**Which of the crystals that contain barium has the wanted minimum direct gap**

There are 14 crystals that contain barium to choose from, and the goal is a minimum direct gap of 5.230 eV within 0.300 eV. Candidates are calculated in turn with GLLB-SC in GPAW. The crystal structures were relaxed with HSE06 beforehand, and these calculations use those geometries. The table below gives the known mean atomic mass of each candidate.

```json
[
  {"candidate": "Ba3Se2S", "structure": "Immm", "mean atomic mass (u)": 100},
  {"candidate": "BaCu2O2", "structure": "I4_1/amd", "mean atomic mass (u)": 59},
  {"candidate": "BaO", "structure": "NiAs type", "mean atomic mass (u)": 77},
  {"candidate": "BaSnF6", "structure": "R-3m", "mean atomic mass (u)": 46},
  {"candidate": "BaGeF6", "structure": "R-3m", "mean atomic mass (u)": 40},
  {"candidate": "BaSe", "structure": "CsCl type", "mean atomic mass (u)": 108},
  {"candidate": "BaO", "structure": "rock salt", "mean atomic mass (u)": 77},
  {"candidate": "Ba2TaBiO6", "structure": "C2/m", "mean atomic mass (u)": 76},
  {"candidate": "Ba2SnO4", "structure": "I4/mmm", "mean atomic mass (u)": 65},
  {"candidate": "BaTiO3", "structure": "Amm2", "mean atomic mass (u)": 47},
  {"candidate": "BaSiF6", "structure": "R-3m", "mean atomic mass (u)": 35},
  {"candidate": "Ba2TiSnO6", "structure": "Fm-3m", "mean atomic mass (u)": 54},
  {"candidate": "BaSnO3", "structure": "cubic perovskite", "mean atomic mass (u)": 61},
  {"candidate": "Ba5TeSe4", "structure": "I4/m", "mean atomic mass (u)": 113}
]
```

For crystals that contain barium, earlier results link a higher mean atomic mass to a smaller minimum direct gap in most cases. This is used to pick the next candidate.

First up is Ba3Se2S. Its minimum direct gap comes out at 4.280 eV.

The result is below the target, so I moved to a crystal with a lower mean atomic mass, namely BaO (NiAs type) at 77 u. It gives 5.353 eV.

That matches the target within the tolerance, so the search stops with this crystal.